## ZnS (P6_3mc): which biaxial strain in the (10-10) plane gave the in-plane stress we were after

We used LAMMPS with Stillinger-Weber to work out which biaxial strain in the (10-10) plane gave ZnS (P6_3mc) an in-plane stress of 2.6 GPa, allowing 0.4 GPa either way. Only the settings -3, -1.5, +1.5 and +3 % are admissible for the calculations.

We opened with a run at +1.5 %. It returned 1.3 GPa. At this point the value was too low. We knew that more stretching needs more tensile stress, so we moved to +3 %, which gave 2.8 GPa.

That fell inside the tolerance, and we were done after two runs. Interpolating between the runs, we found that exactly 2.6 GPa would have been reached at about +2.80 %.